### Finding the right volume per atom among crystals of four elements

To find which of 14 crystals of four elements reached a volume per atom of 12.1 Å³, within 0.6 Å³, candidates were calculated singly with PBE in the unnamed code.

For each candidate, the mean atomic mass was known beforehand:

```
candidate           mean atomic mass (u)
Hf2TiNbO8 (C2/m)                      52
Zn2SiGeAs4 (I-4)                      66
TaNb2MoC3 (R3m)                       71
Zn4Cd2Se3S3 (Cm)                      68
RbK2Mn2F7 (I4/mmm)                    34
ZnCdTeSe (Pmm2)                       96
Cs4PtIrF12 (P-3m1)                    64
RbKLu2S4 (C2/m)                       75
In2GeTe2S2 (I-4m2)                    89
Zr3Ru2WSi3 (Amm2)                     83
Ta2SiGe4Pb (P-42m)                   111
Mn3Cu3SbP2 (P-6)                      60
PtRu3Si3Ge (Pm)                       82
Sn4Te2SeS5 (Cm)                       81
```

This rule held for crystals of four elements in earlier results: those with a higher mean atomic mass mostly had a larger volume per atom. It shaped the order of the search. The search began with Mn3Cu3SbP2, which gave 14.0 Å³. The value was too high, pointing to a lower mean atomic mass. The next candidate, Hf2TiNbO8 with 52 u, gave 12.2 Å³. The match was close enough to 12.1 Å³, and the search among the crystals ended with this one.